The runs below search for the strain along [110] under uniaxial stress that gives LiMg6GaO8 (P4/mmm) a uniaxial stress of -4.6 GPa, allowing 0.4 GPa either way. They were done with CHGNet 0.3.0 in the chgnet package. Within this data set, results can only be looked up at -2, -1, +1 and +2 %.

The first run, at +2 %, gives 3.6 GPa. The current value is too high, and more stretching needs more tensile stress. The search therefore moves to +1 %, which gives 1.8 GPa. Following a straight line through the two most recent runs, the target would be met at roughly -2.6 %. At -2 %, the nearest setting, the result is -4.5 GPa. Since this falls within the tolerance, the search is complete.